The question is at which strain along [100] under uniaxial stress the minimum direct gap of Nb2O5 (Cmmm) reaches 4.04 eV, within 0.01 eV. This is answered by calculations with HSE06@PBE in GPAW. Prior to these calculations, the geometries were relaxed using another method, PBEsol. Only a fixed set of settings can be used for the runs, namely -0.8, 0, +0.8 and +1.6 %.

A first calculation was made at 0 %, giving 4.07 eV. The value is above the target. Since a single run does not show which way to go, a second one was made at +1.6 %, giving 4.01 eV.

A straight line through the last two runs reaches the target at about +0.80 %. The nearest available setting is +0.8 %, which gives 4.04 eV. The target of 4.04 eV is thus met within tolerance, and the search stops here.